This page follows a search among 13 crystals of three elements for an electronic permittivity of 8.0, within 0.7. Each candidate gets its own AK13 calculation in VASP. We relax the crystal structures with r2SCAN before these calculations.

We start from the minimum direct gap of each candidate, which earlier calculations provide. These values appear in the table below.

```
candidate              minimum direct gap (eV)
ScNbO4 (P2/c)                             3.81
NbRuP (half-Heusler)                      1.71
HfCdO3 (R-3)                              4.50
ScPO4 (Cmmm)                              2.20
CdSiO3 (R-3)                              3.67
ScSbO4 (Cmmm)                             2.59
Ca2CdO3 (P-3m1)                           3.86
Ca2ZnO3 (P-3m1)                           4.54
CdCN2 (R-3m)                              4.11
ZnSnO3 (R3c)                              2.25
SrAl2C2 (P-3m1)                           2.09
NbRuAs (half-Heusler)                     1.76
Mg3BN3 (P4/mmm)                           1.95
```

Earlier results for crystals of three elements show that those with a larger minimum direct gap mostly have a lower electronic permittivity. We use this to guide the choice. First comes ScNbO4, with a result of 5.0. Since the value is too low, we try ScSbO4, which has a smaller minimum direct gap (2.59 eV). It gives 4.0. The result for ScSbO4 moves away from the target, against the rule of thumb, so the minimum direct gap does not decide everything. Since the value is too low, we try NbRuAs, which has a smaller minimum direct gap (1.76 eV). It gives 21.2. Fitting a straight line to the last two results gives about 2.40 eV for the minimum direct gap. The closest candidate left is ZnSnO3 (2.25 eV), which yields 4.0. A straight line through the last two results puts the target at a minimum direct gap of about 2.14 eV. Of the crystals left, SrAl2C2 comes nearest, with 2.09 eV. It gives 8.0. This is the crystal we look for, and no further candidates are needed.